Calculations with LDA in SIESTA are carried out at several settings of biaxial strain in the (001) plane in order to determine where the in-plane stress of In3Ag (I4/mmm) reaches 1.81 GPa, within 0.20 GPa. Runs can be carried out at -2, -1, +1 and +2 % only.

An initial calculation at -1 % yields -0.91 GPa. The present value is too low. As more stretching needs more tensile stress, the appropriate next setting is +2 %. The calculation at this setting gives 1.76 GPa. The result matches the target within the tolerance, and the workflow stops after two runs.